The volume per atom of Ag2GeO2 (C2/c) as a function of strain along [001] under uniaxial stress

The aim is to find the strain along [001] under uniaxial stress at which the volume per atom of Ag2GeO2 (C2/c) reaches 15.325 Å³, within 0.010 Å³. This is determined by a series of PBEsol calculations in VASP 6.6.1. Within this study, a crystal can be evaluated at 0, +1, +2 and +3 % only.

At 0 %, the initial calculation yields 15.030 Å³. So far the value is too low. It is known that stretching a crystal usually gives it more volume. The search therefore moves to +2 %, and the result is 15.227 Å³. A linear estimate from the two latest runs gives approximately +3.0 %. The nearest available setting is +3 %, where the result is 15.328 Å³. The target of 15.325 Å³ is thereby met within the tolerance, and the search stops here.